# The lattice parameter b of Sr2TiPbO6 (Amm2) as a function of pressure

At which pressure does the lattice parameter b of Sr2TiPbO6 (Amm2) come to 5.768 Å, within 0.006 Å? I answered this with MACE-MPA-0 calculations in MACE 0.3.16. The available settings are 0, 3, 6, 9 and 12 GPa. No runs are possible between or beyond these values.

I began with a run at 0 GPa and got 5.919 Å. The current value is too high. Pressure usually shortens the lattice parameters, so I chose 6 GPa as the next setting. It gave 5.816 Å. A straight line through the last two runs reaches the target at about 8.8 GPa. The nearest setting available is 9 GPa, and it gave 5.779 Å. The value moved the right way, not far enough. At 12 GPa, further on, I got 5.749 Å. This search ended without a match. 9 GPa and 12 GPa are next to each other among the available settings, and their results enclose 5.768 Å, yet both fall outside the tolerance. I record 9 GPa as the closest, with 5.779 Å. Interpolating linearly between them puts the target at about 10.1 GPa.